We determine, through calculations with PBEsol in VASP, the share of Al replaced by In at which the maximum atomic spin moment of AlFeCo2 (Heusler) equals 2.765 μB within 0.009 μB. Because the runs could be performed only at 0, 33.3, 66.7 and 100 %, the search for the wanted value is restricted to these settings.

At 0 %, the initial run gives 2.690 μB. With the first run at a limit of the range and its value too low, the search could move in one direction only. It turned next to 33.3 %, and the result was 2.744 μB. Continuing in the same direction, a run at 66.7 % gives 2.788 μB, since the last step had not gone far enough. Between 33.3 % and 66.7 %, two neighbouring settings, the result crosses 2.765 μB, but neither value is close enough to count. The best available is 33.3 %, which gives 2.744 μB. Interpolating linearly between the two suggests that the target would be met at about 49 %.